The search covers 15 crystals of space group R3m, with the aim of finding a transverse speed of sound of 2.19 km/s (tolerance 0.09 km/s). Candidates were calculated one after another with PET-OMAD-S in UPET 0.3.1.

For each candidate, the mean nearest-neighbour distance is available from earlier calculations and is given in the following table.

| candidate | mean nearest-neighbour distance (Å) |
|---|---|
| Zn3CdTeSe3 | 2.502 |
| MgCdS2 | 2.465 |
| Cd2Hg2Te3Se | 2.748 |
| Hg5Se4S | 2.620 |
| Li3NbTeS3 | 2.378 |
| Ga4In3As5N2 | 2.295 |
| Al4GaP5 | 2.365 |
| SnPb6Te6Se | 3.169 |
| VGe2Sb | 2.570 |
| ZrSiC2 | 1.972 |
| HgCdTe2 | 2.816 |
| Ga7Sb4As3 | 2.523 |
| Ga7Sb6As | 2.601 |
| Ga5SbAs2P2 | 2.412 |
| CdHgTeS | 2.608 |

For crystals of space group R3m, earlier results indicate that the transverse speed of sound tends to be lower when the mean nearest-neighbour distance is larger. This was used to select the next candidate.

1. The calculation for HgCdTe2, taken first, yields 1.24 km/s.
2. To raise the result, a candidate with a smaller mean nearest-neighbour distance was selected: Zn3CdTeSe3, with 2.502 Å. It gives 2.05 km/s.
3. Linear estimate: a mean nearest-neighbour distance of about 2.448 Å. Nearest remaining candidate: MgCdS2, with 2.465 Å. Result: 2.19 km/s.

With this result within the tolerance, the search is complete. It required three runs.